# Selecting one of the crystals of three elements by its density

The question here is which of 10 crystals of three elements has a density of 5.861 g/cm³, to within 0.200 g/cm³. I calculated the density of the candidates one after another with MACE-MPA-0, using MACE.

For all candidates the mean atomic mass is available beforehand. I list it in the following table.

| candidate | mean atomic mass (u) |
|---|---|
| MgSnO3 (cubic perovskite) | 38.20 |
| Zn3Cd2O5 (Cm) | 50.10 |
| Rb2HfCl6 (Fm-3m) | 62.46 |
| NiCu2Ag (I-4m2) | 73.41 |
| HfWTe8 (P422) | 138.31 |
| ZrNbC2 (P4/mmm) | 52.04 |
| SiGeSn (P3m1) | 73.14 |
| ZrHfO4 (P-4m2) | 55.62 |
| Zr4GaIn (P-6m2) | 91.57 |
| ZrTaN (P31m) | 95.39 |

Among crystals of three elements, a higher mean atomic mass has in earlier calculations mostly gone together with a higher density, and I relied on this to choose the next candidate.

The first candidate was Zr4GaIn, for which I obtained a density of 7.157 g/cm³.

Since the result is above the target, the next candidate was NiCu2Ag, with a lower mean atomic mass of 73.41 u. This gave 9.226 g/cm³.

With NiCu2Ag, the value went the wrong way, despite the rule of thumb. I conclude that the mean atomic mass is not all that counts, and I continued with the remaining candidates. Since the result is above the target, the next candidate was MgSnO3, with a lower mean atomic mass of 38.20 u. This gave 4.875 g/cm³.

A straight line through the last two results puts the target at a mean atomic mass of about 46.18 u. Of the remaining candidates, Zn3Cd2O5 comes closest, at 50.10 u, and it gave 5.929 g/cm³.

The crystal thus meets the criterion, and the search was complete after four runs.